**A search for a set volume per atom across crystals of three elements**

Goal: pick, from 13 crystals of three elements, a crystal with a volume per atom of 11.5 Å³ within 0.7 Å³. The volume per atom comes from PBEsol runs in the unnamed code, one candidate at a time. The following table gives the mean atomic mass of every candidate.

| candidate | mean atomic mass (u) |
|---|---|
| BaTiO3 (cubic perovskite) | 46.6 |
| V4GaS8 (F-43m) | 40.8 |
| TlGaTe2 (I4/mcm) | 132.3 |
| Mg3BiSb (Cm) | 80.7 |
| LiTaO3 (P4/mbm) | 47.2 |
| AlGa7N8 (P3m1) | 39.2 |
| TiAgTe2 (R-3m) | 102.7 |
| CsGeI3 (R3m) | 117.2 |
| ZnCd7S8 (P3m1) | 69.3 |
| MnCdO3 (cubic perovskite) | 43.1 |
| SiGe2Sn (P-4m2) | 73.0 |
| Na2HF4 (P2/m) | 17.6 |
| Cs2MnCl6 (Fm-3m) | 59.3 |

For crystals of three elements, earlier results link a higher mean atomic mass to a larger volume per atom in most cases, and the search follows this trend.

The first candidate is MnCdO3, with a volume per atom of 10.3 Å³.

Too low. The next choice is LiTaO3, with a higher mean atomic mass of 47.2 u, and it returns 11.3 Å³.

The result lies within the tolerance, so this is the crystal we look for, found after two runs.